LDA calculations with the unnamed code locate the strain along [100] under uniaxial stress giving Ba2IrO4 (I4/mmm) a volume per atom of 14.71 Å³ (tolerance 0.01 Å³). The accessible settings are restricted to -1.5, 0, +1.5 and +3 %.

A first calculation at 0 % yields 14.53 Å³. The result so far is too low. Given that stretching a crystal usually gives it more volume, +1.5 % is run next and yields 14.61 Å³. Linear estimation puts the target at about +3.4 %. The nearest setting available is +3 %, giving 14.70 Å³. The result lies within tolerance, so the search stops after three runs.